Control of the lattice parameter c of MnFeNiPt (Cmmm) by the pressure

Which pressure gives MnFeNiPt (Cmmm) a lattice parameter c of 2.553 Å, within 0.001 Å? Runs with LDA in VASP settle the question. Calculations are available only at the following settings: 0, 1.5, 3 and 4.5 GPa.

At 0 GPa, the first run yields 2.568 Å. The value so far is too high. Since pressure usually shortens the lattice parameters, the next run uses 3 GPa, which gives 2.558 Å. Drawing a straight line through the last two results puts the target near 4.5 GPa. At 4.5 GPa, the nearest setting, the value is 2.553 Å. With 2.553 Å at 4.5 GPa, the target of 2.553 Å is met after three runs.